The task is to find the biaxial strain in the (001) plane at which Si3GeSn2N8 (Pm) has a volume per atom of 12.71 Å³, to within 0.01 Å³. The answer is sought through PET-OMAD-S calculations in UPET. The available runs are limited to the settings -0.5, 0, +0.5 and +1 %.

The search begins at 0 %, which gives 12.63 Å³. Given that stretching a crystal usually gives it more volume, a value that is too low points towards +1 %. The run at that setting gives 12.79 Å³.

A linear estimate from the last two results places the target near +0.50 %. The closest setting that can be used is +0.5 %, which yields 12.71 Å³. This falls within the tolerance of the target, so the search ends.